## Thickness of a film with (100) faces as a means of adjusting the density of states near the Fermi level of ZrCuSiAs (P4/nmm)

We searched for the thickness of a film with (100) faces at which the density of states near the Fermi level of ZrCuSiAs (P4/nmm) equals 0.40 states/eV per atom to within 0.01 states/eV per atom. All runs used RPBE as implemented in VASP. The crystal structures had been relaxed beforehand with a different method, PBEsol. Only the settings 3.6, 5.5, 7.3 and 9.1 Å can be computed.

At 7.3 Å, the first calculation gave 0.52 states/eV per atom.

The value was too high, but one run cannot show the direction. We therefore ran a second calculation at 5.5 Å and obtained 0.60 states/eV per atom.

The last change moved away from the target. We therefore turned to 9.1 Å, on the other side, and obtained 0.40 states/eV per atom.

This meets the tolerance. In total, the search required three runs.